## SiGe (zinc blende): the share of Si replaced by Pb that gives a chosen volume per atom

This search looks for the share of Si replaced by Pb that gives SiGe (zinc blende) a volume per atom of 26.6 Å³, within 0.5 Å³. All runs use AM05 in SIESTA. Calculations can be done for 0, 25, 50, 75 and 100 % and for no other settings.

First setting 25 %. The value comes out as 23.9 Å³. This is too low. One run does not show which way to go, so a second run is made at 0 %. It gives 21.6 Å³. The last two points on a straight line give about 54 % for the target. The run goes to 50 %, the nearest option, and gives 26.5 Å³. This is close enough. The search is complete after three runs.